Goal: find the pressure at which the volume per atom of AlAgO2 (R3m) reaches 10.82 Å³, within 0.02 Å³. Calculated with PBE in Quantum ESPRESSO 7.5. The available settings are 0, 1.5, 3 and 4.5 GPa. Nothing in between can be run.

At 0 GPa the value is 11.14 Å³. 3 GPa is next, because pressure lowers the volume per atom and the value so far is too high. It gives 10.93 Å³. By a straight line through the last two points, the target lies at about 4.6 GPa. The run at 4.5 GPa, the closest setting available, gives 10.83 Å³. This is within the tolerance of the target. The search ends.